We determine the thickness of a film with (11-20) faces at which the mean nearest-neighbour distance of CoRh (WC type) reaches 2.432 Å within 0.004 Å, using PBEsol calculations in VASP. Calculations are available only at the following settings: 3.9, 5.2, 6.5 and 7.9 Å.

The search starts at 6.5 Å, giving 2.446 Å. Since the value is too high and its dependence on the setting is unknown, a second point at 7.9 Å is calculated: 2.451 Å. The step went the wrong way. A run on the opposite side, at 5.2 Å, gives 2.434 Å. This agrees with the target within the tolerance. The search ends after three runs.

All runs described above are listed below in the order performed.

| thickness (Å) | mean nearest-neighbour distance (Å) |
|---|---|
| 6.5 | 2.446 |
| 7.9 | 2.451 |
| 5.2 | 2.434 |